The aim was to find the pressure at which the refractive index of BaBr2 (Pnma) reached 1.96 within 0.01. This was determined from PBEsol calculations in VASP. The grid of settings comprised 0, 2, 4 and 8 GPa only.

A first calculation was made at 2 GPa and gave 2.01.

As the first result lay above the target and its dependence on the setting was not yet known, the next run was made at 8 GPa. This gave 2.12.

A linear estimate from the last two runs placed the target near −0.7 GPa, so the next run was made at 0 GPa, the closest available setting. It gave 1.96.

This lay close enough to the target of 1.96, and the search stopped after three runs.